**Biaxial strain in the (010) plane as a means to set the band gap of ZnBe10CdO12 (P1)**

The target is a band gap of 3.03 eV ± 0.01 eV for ZnBe10CdO12 (P1). The required biaxial strain in the (010) plane is found from PBE runs in GPAW. The accessible settings are restricted to 0, +1, +2 and +3 %.

Starting at 0 % gives 3.21 eV. An end setting was tried first, and its result exceeded the target. Settings on one side are left, so +1 % is run next, yielding 3.12 eV. The last two results, joined by a straight line, meet the target near +2.0 %. At +2 %, the closest available setting, the value is 3.03 eV. With this result within tolerance, the search for 3.03 eV ends.